Identifying a candidate with the required minimum direct gap among films with (100) faces

Using GPAW with LDA, the minimum direct gap is calculated for candidates from 8 films with (100) faces, one at a time, until one reaches 1.065 eV within 0.060 eV.

Earlier calculations give the following values of mean nearest-neighbour distance for the candidates.

```json
[
  {"candidate": "GeO2(100)", "crystal structure": "rutile", "film": "11.0 Å", "mean nearest-neighbour distance (Å)": 1.8529},
  {"candidate": "Al3As2P(100)", "crystal structure": "I-4m2", "film": "3.9 Å", "mean nearest-neighbour distance (Å)": 2.3340},
  {"candidate": "In3As2P(100)", "crystal structure": "C2", "film": "12.6 Å", "mean nearest-neighbour distance (Å)": 2.5428},
  {"candidate": "Bi2Se3(100)", "crystal structure": "Pnma", "film": "11.6 Å", "mean nearest-neighbour distance (Å)": 2.7535},
  {"candidate": "ZnHg4Te5(100)", "crystal structure": "Imm2", "film": "9.0 Å", "mean nearest-neighbour distance (Å)": 2.6667},
  {"candidate": "Li2LuCl5(100)", "crystal structure": "I4/m", "film": "8.1 Å", "mean nearest-neighbour distance (Å)": 2.3282},
  {"candidate": "Ga3Sb2As(100)", "crystal structure": "I-4m2", "film": "4.2 Å", "mean nearest-neighbour distance (Å)": 2.4907},
  {"candidate": "ScIn3Te4(100)", "crystal structure": "I-42m", "film": "4.1 Å", "mean nearest-neighbour distance (Å)": 2.9031}
]
```

In earlier work on films with (100) faces, those with a larger mean nearest-neighbour distance were mostly found to have a smaller minimum direct gap. Candidates are picked with this in mind.

Starting with In3As2P(100) gives a minimum direct gap of 0.667 eV. The value falls short of the target, so the next candidate should have a smaller mean nearest-neighbour distance. Al3As2P(100), at 2.3340 Å, gives 2.083 eV. A straight line through the two most recent results gives an estimated mean nearest-neighbour distance of 2.4841 Å for the target. Ga3Sb2As(100), whose mean nearest-neighbour distance of 2.4907 Å is the nearest available, gives 0.765 eV. No crystal meeting the requirement was identified. The results gathered so far, together with the selection rule, indicate a mean nearest-neighbour distance in the range 2.3340 Å to 2.4907 Å. There is no untried candidate in that range. Of the crystals examined, Ga3Sb2As(100) came nearest, at 0.765 eV.